This search looks for the strain along [010] under uniaxial stress that brings the mean nearest-neighbour distance of Al2Ga4As3P3 (P1) to 2.382 Å. A deviation of up to 0.001 Å is accepted. All runs use r2SCAN in the unnamed plane-wave code. Calculations could be carried out at -3, -2, -1 and 0 % and at no other settings.

The starting point is 0 %. It gives 2.388 Å. The result so far is too high. It is known that stretching a crystal usually moves its atoms apart. The next run therefore uses -1 %. It gives 2.383 Å. This is close enough to the target value of 2.382 Å. The search therefore ends.